Which of 10 crystals that contain scandium has a minimum optical phonon frequency of 119.60 cm⁻¹, within 6.00 cm⁻¹? To find out, I calculated the minimum optical phonon frequency for one candidate at a time. I used PET-MAD-S 1.6 in UPET 0.3.1.

We begin with known values. The following table gives the bulk modulus of each candidate from earlier calculations.

| candidate | structure | bulk modulus (GPa) |
|---|---|---|
| YSc6InN8 | C2/m | 182 |
| Sc3AlInN5 | R3m | 209 |
| ScRuB | P-62m | 180 |
| ScVN2 | R-3m | 256 |
| ScIn5N6 | Cm | 136 |
| Sc3AlIn2N6 | P3m1 | 145 |
| ScTiN2 | Pmmn | 238 |
| Sc2Al3InN6 | Amm2 | 215 |
| ScAl2GaS6 | R3 | 94 |
| ScBSe3 | R-3c | 63 |

The choice of candidate follows earlier results. For crystals that contain scandium, the bulk modulus and the minimum optical phonon frequency mostly rise together. The first candidate is ScBSe3. Its minimum optical phonon frequency comes out as 61.09 cm⁻¹. The last result is below the target. So I looked for a higher bulk modulus. ScIn5N6 has a bulk modulus of 136 GPa and gives 84.45 cm⁻¹. Following a linear estimate, the target should lie at a bulk modulus of about 246 GPa. No remaining crystal is closer to this than ScTiN2, at 238 GPa. Its result is 213.97 cm⁻¹. The last two results define a straight line. On this line, the target lies at a bulk modulus of about 164 GPa. The next candidate is ScRuB, with 180 GPa. It gives 112.89 cm⁻¹. A straight line through the last two results puts the target at a bulk modulus of about 184 GPa. Of the remaining candidates, YSc6InN8 comes nearest, with 182 GPa. It gives 127.53 cm⁻¹. After five runs, no matching crystal was found. The search rule and the earlier results set the expected bulk modulus between 180 GPa and 182 GPa. However, no untried candidate has a bulk modulus in this interval. The nearest result belongs to ScRuB, with a value of 112.89 cm⁻¹.